Here is the question. At which biaxial strain in the (0001) plane does the density of TiCdAsP (R3m) reach 4.483 g/cm³, within 0.004 g/cm³? We answer it with PET-MAD-S 1.6 calculations in UPET. There are runs at -2, -1, 0, +1 and +2 %. Those are the only settings we can use.

First try: 0 %. That gives 4.469 g/cm³. The value came out too low. What we know is that stretching a crystal usually lowers its density. So -1 % is the sensible next step. It gives 4.490 g/cm³. The search ends without a match. The results for -1 % and 0 % lie on either side of 4.483 g/cm³. These settings are neighbours, and neither is within the tolerance. -1 % is closest, with 4.490 g/cm³. Between them, a straight line crosses the target at about -0.7 %.